Finding a target minimum direct gap among crystals of three elements

Which of 8 crystals of three elements has a minimum direct gap of 4.66 eV, within 0.20 eV? To find out, the minimum direct gap is calculated for one candidate at a time with r2SCAN+D3(BJ) in the unnamed plane-wave code. Before these calculations, the crystal structures had been relaxed with a different method, namely r2SCAN.

Below, the candidates are listed together with their mean atomic mass, which is already known.

| candidate | structure | mean atomic mass (u) |
|---|---|---|
| CuSbS2 | Pnma | 62.36 |
| Mg4ClF7 | Pm | 22.14 |
| LaNbO4 | I4_1/a | 49.30 |
| InAlN2 | Cm | 42.45 |
| Ca4ClF7 | Pm | 27.40 |
| Al3InO6 | R-3 | 29.18 |
| LaNbSe4 | I4_1/a | 91.28 |
| LaNbS4 | I4_1/a | 60.01 |

The choice of candidates is guided by what earlier results show for crystals of three elements, namely that those with a higher mean atomic mass mostly have a smaller minimum direct gap.

The first candidate is LaNbS4, and its minimum direct gap comes out as 1.58 eV. The result falls short of the target. We therefore choose Ca4ClF7, with its lower mean atomic mass of 27.40 u, and the calculation gives 6.65 eV. Drawing a straight line through the two latest results, we expect the target near a mean atomic mass of 40.20 u. The closest remaining candidate is InAlN2 (42.45 u), which yields 1.62 eV. If the last two results are joined by a straight line, the target falls at a mean atomic mass of about 33.35 u. The nearest candidate still available is Al3InO6, at 29.18 u, with a result of 4.70 eV. With that, the search is over, since this crystal matches the target within the tolerance after four runs.